This experiment determines, with PET-OMAD-S in UPET, the biaxial strain in the (001) plane at which PtIrSiGe (Pm) has a volume per atom within 0.020 Å³ of 15.558 Å³. The protocol allows calculations at 0, +1.2, +2.4 and +3.6 % and at no intermediate or further settings.

An initial run at 0 % returns 15.074 Å³. At this stage the result is too low, and stretching a crystal usually gives it more volume. Setting +1.2 % is therefore run next. It gives 15.242 Å³. The last two runs, joined by a straight line, place the target at about +3.5 %. At +3.6 %, the nearest setting available, the result is 15.566 Å³. This is within the tolerance, and the search ends.

All calculations performed are summarised in the following table, in chronological order.

```
strain (%),volume per atom (Å³)
0,15.074
1.2,15.242
3.6,15.566
```